Finding the biaxial strain in the (0001) plane that gives AlB5N6 (P-62m) the wanted mean nearest-neighbour distance

Question: at which biaxial strain in the (0001) plane does AlB5N6 (P-62m) reach a mean nearest-neighbour distance of 1.538 Å, to within 0.004 Å? The answer comes from PBE+D3(BJ) calculations run in GPAW. Runs exist for 0, +1.5, +3 and +4.5 % and for no other settings.

The first run, at 0 %, gives 1.486 Å. The value so far is too low. Since stretching a crystal usually moves its atoms apart, the next setting to try is +1.5 %, which gives 1.508 Å.

A straight line through the last two runs reaches the target at about +3.5 %. The nearest available setting is +3 %, which gives 1.530 Å. Right direction, too small a step. A run further along, at +4.5 %, comes out at 1.552 Å. Between the neighbouring settings +3 % and +4.5 % the result passes the target of 1.538 Å, but both miss it by more than the tolerance. So no setting fits. The closest one is +3 %, with 1.530 Å, and a straight line between the two results crosses the target at about +3.5 %.

To keep track, the runs above are listed again in the table, in the same order in which they were made.

| strain (%) | mean nearest-neighbour distance (Å) |
|---|---|
| 0 | 1.486 |
| 1.5 | 1.508 |
| 3 | 1.530 |
| 4.5 | 1.552 |